Biaxial strain in the (001) plane and the density of Nb4N3 (I4/mmm)

Search for the biaxial strain in the (001) plane that brings the density of Nb4N3 (I4/mmm) to 8.281 g/cm³, within 0.020 g/cm³. The values are calculated with PBEsol in VASP 6.6.1. The calculations can be done at 0, +1, +2 and +3 % and at no other setting.

The search begins at 0 %, with a result of 8.427 g/cm³.

Because stretching a crystal usually lowers its density and the current value is too high, the next setting to try is +2 %. This yields 8.168 g/cm³.

From the last two runs, a straight line puts the target at about +1.1 %. At +1 % the value is 8.295 g/cm³.

The tolerance is met. The search stops here.

All runs are collected below. They appear in the order in which they were made.

| strain (%) | density (g/cm³) |
|---|---|
| 0 | 8.427 |
| 2 | 8.168 |
| 1 | 8.295 |